Which biaxial strain in the (0001) plane brings the minimum direct gap of AlGaInP3 (P3m1) to 1.08 eV, within 0.01 eV? Calculations with PBEsol, done in CP2K 2026.2, settle this. Runs are possible only at -2, -1, 0, +1 and +2 %.

At 0 %, the first run gives 0.97 eV. The result lies below the target. A second run at -2 % is needed to find the direction. It gives 1.08 eV. This matches 1.08 eV within the tolerance. The search stops after two runs.